### Finding a crystal with a given volume per atom among crystals of space group P6_3/mmc

Among 12 crystals of space group P6_3/mmc, one with a volume per atom of 18.6 Å³ to within 0.6 Å³ was sought. Candidates were calculated one at a time with vdW-DF-C09 in SIESTA.

The table that follows gives the mean atomic mass of each candidate, known in advance.

```
candidate  mean atomic mass (u)
WTe2                     146.35
Li3Bi                     57.45
BN                        12.41
WS2                       82.65
InAg2                    110.19
AlCuS2                    38.66
TaSe2                    112.96
HfS2                      80.87
SrInSn                   107.05
NbTe2                    116.04
YAlO3                     32.78
GaSe                      74.35
```

Among crystals of space group P6_3/mmc, a higher mean atomic mass has mostly gone with a larger volume per atom in earlier results, and the choice of candidates follows this trend.

The search opens with GaSe, whose volume per atom comes out at 24.4 Å³.

As the value is above the target, AlCuS2 is chosen next for its lower mean atomic mass of 38.66 u, and it gives 18.5 Å³.

This matches 18.6 Å³ within the tolerance, and the search ends with this crystal.